Calculations with HSE06 in VASP are used to determine the pressure at which the minimum direct gap of Zr2Hf2SeS7 (Cm) comes to 0.936 eV, within a tolerance of 0.030 eV. In answering it, we can draw only on calculations at 0, 2, 4 and 8 GPa, the settings at which runs are possible.

The search opens with a run at 0 GPa, and the result is 1.134 eV.

With the first setting at the end of the range giving a value that is too high, there is only one direction left in which to look. The search therefore continues with 4 GPa, which yields 0.863 eV.

If the last two results are joined by a straight line, the target falls at about 2.9 GPa. The closest setting on offer is 2 GPa, which gives 0.999 eV.

In the end, no setting qualifies. The target of 0.936 eV falls between the results for the adjacent settings 2 GPa and 4 GPa, and both lie outside the tolerance. The closest result belongs to 2 GPa, namely 0.999 eV, and linear interpolation between the two indicates that the target would be met at about 2.9 GPa.